Here the task is to find the share of Os replaced by Ru that brings the longitudinal speed of sound of Al2Os (I4/mmm) to 6.436 km/s, with a tolerance of 0.050 km/s. The runs are done with PBEsol in VASP. My calculations are limited to the following settings: 0, 25, 50, 75 and 100 %.

My first calculation is at 100 %. It gives 7.494 km/s. My first run used a setting at one end of the range, and the value came out too high. That leaves settings on one side only, so I try 75 % next, which gives 7.138 km/s. If the value changed linearly, the target would be reached at about 26 %. The closest available setting is 25 %. It gives 6.610 km/s. From a straight line through the two latest points I estimate about 9 %. So I run at 0 %, the nearest setting available, and find 6.409 km/s. This is close enough to the target of 6.436 km/s, and the search ends after four runs.